# Finding the biaxial strain in the (0001) plane that gives MgZnO2 (R-3m) a target density

At which biaxial strain in the (0001) plane does the density of MgZnO2 (R-3m) come to 5.23 g/cm³, within 0.02 g/cm³? To answer this, PBEsol calculations are run in Quantum ESPRESSO at several settings. No run can be made at settings other than 0, +1.5, +3 and +4.5 %.

At 0 %, the first calculation gives 5.30 g/cm³. So far the value is too high. It is known that stretching a crystal usually lowers its density, and this points to +3 % as the next setting. The run there returns 5.09 g/cm³.

A straight line through the last two runs reaches the target at about +1.0 %. The nearest available setting is +1.5 %, which gives 5.19 g/cm³. No available setting meets the tolerance. The neighbouring settings 0 % and +1.5 % give results on either side of 5.23 g/cm³, and of the two, +1.5 % comes closest with 5.19 g/cm³. Interpolating linearly between them places the target near +1.0 %.